Using the unnamed code with PBE, we change the isotropic strain for SnTe (rock salt) until its width of the top valence band lies within 0.03 eV of 3.28 eV. The available settings are 0, +0.5, +1, +2, +2.5 and +3 %, and no others.

At +3 %, the first result is 2.92 eV. The first run used an end setting of the range and its result was too low, so only settings on one side remain. The next is +2.5 %, which gives 3.01 eV.

From a straight line through the last two points, the target lies at about +1.00 %. At +1 %, the nearest available setting, the run gives 3.29 eV. The result is close enough to 3.28 eV, and the search ends here.

For reference, the following table collects the runs described above in the order in which they were made.

| strain (%) | top valence band width (eV) |
|---|---|
| 3 | 2.92 |
| 2.5 | 3.01 |
| 1 | 3.29 |